I tried to determine the pressure at which NbAlRu2 (Heusler) reaches a density of 9.540 g/cm³, allowing a deviation of 0.020 g/cm³. All runs were done with LDA in ABINIT 10.8.3. Only 0, 3, 6, 9 and 12 GPa could be used as settings in my runs.

I started at 0 GPa and got 9.491 g/cm³. Because pressure raises the density, and my value was too low, I tried 6 GPa next and obtained 9.700 g/cm³. Between 0 GPa and 6 GPa the result passes the target, so I ran 3 GPa next. This gave 9.597 g/cm³. My search ended without a suitable setting. The target of 9.540 g/cm³ falls between the results of 0 GPa and 3 GPa, and since these are neighbours, there is nothing in between to try. The closest result is 9.491 g/cm³, for 0 GPa. Interpolating linearly, I would expect the target at about 1.4 GPa.

Here are all the runs described above, in the order in which I carried them out.

| pressure (GPa) | density (g/cm³) |
|---|---|
| 0 | 9.491 |
| 6 | 9.700 |
| 3 | 9.597 |